### The pressure that gives Co2Ni2SiGe (P-6m2) a chosen lattice parameter a

The task is to find a pressure for Co2Ni2SiGe (P-6m2). At that pressure, the lattice parameter a should be 3.930 Å, within 0.002 Å. Calculations with PET-OMat-S in UPET answer this. The settings at which a calculation may be performed are restricted to 0, 2, 4, 6 and 8 GPa.

Start at 0 GPa. The result is 3.961 Å.

So far the result was too high. It is known that pressure usually shortens the lattice parameters. That pointed to 4 GPa as the next setting. The run gave 3.939 Å.

The last two runs give a straight line. That line hits the target at roughly 5.6 GPa. So the next run is at 6 GPa. It yields 3.929 Å.

The target is 3.930 Å, and this is within the tolerance. We stop here.

Below is a summary of all runs. They follow the order in which they were carried out.

| pressure (GPa) | a (Å) |
|---|---|
| 0 | 3.961 |
| 4 | 3.939 |
| 6 | 3.929 |